## Screening crystals that contain nitrogen by bulk modulus

Looking among 15 crystals that contain nitrogen for a bulk modulus of 290.0 GPa within 10.0 GPa. Bulk modulus is calculated for one candidate at a time, with PET-OMat-S in UPET 0.3.1. Each candidate already has a calculated formation energy, listed below.

```
candidate,structure,formation energy (eV/atom)
Y2CN,R-3m,-0.8848
Li2AgN,P4/mmm,-0.1612
Sc2AlIn3N6,P31m,-0.7593
Al2In3Sb4N,R3m,0.0914
HfN,rock salt,-1.8055
Sc4GaN5,R3m,-1.4010
ZrVN2,Pmm2,-1.1738
TiCrN2,P-3m1,-1.1123
ZrTi2Nb2N5,R3m,-1.4260
Hf3MoN4,Imm2,-1.3896
TaCrMo4N6,P3m1,-0.5661
HfTaNb2N4,P2/m,-1.1636
Hf2VCN2,Imm2,-1.3020
Zr2TaNbN4,P-6m2,-1.4276
Y4AlGa3N8,P3m1,-0.9954
```

The choice is guided by earlier results for crystals that contain nitrogen: where the formation energy is higher, the bulk modulus is mostly lower.

1. The first candidate, ZrVN2, gives 260.9 GPa.
2. The result is too low, so Hf2VCN2 follows, its formation energy lower at -1.3020 eV/atom. Result 245.0 GPa.
3. Against the rule of thumb, Hf2VCN2 lies further from the target. Formation energy is not the whole story. Continuing. We need to go up, so we try a lower formation energy: Zr2TaNbN4 at -1.4276 eV/atom, which gives 280.8 GPa.

This crystal lies within tolerance of the target, and the search is complete.